At what strain along [0001] under uniaxial stress is the density of GaInSbAs (R3m) equal to 5.72 g/cm³, within 0.01 g/cm³? We settle this with PBEsol+D3(BJ) calculations in GPAW 26.7.0. Only the settings 0, +1.5, +3 and +4.5 % can actually be computed here.

Starting at 0 %, we obtain 5.77 g/cm³.

So far the result is too high. We know that stretching a crystal usually lowers its density. That points us to +3 %, and this run gives 5.67 g/cm³.

Drawing a straight line through the last two results, we expect the target at about +1.5 %. At +1.5 %, the nearest setting we can use, the result is 5.72 g/cm³.

That is within the tolerance, so the search ends here after three runs.

All runs so far, listed in the order they were done:

```
strain (%)  density (g/cm³)
0                      5.77
3                      5.67
1.5                    5.72
```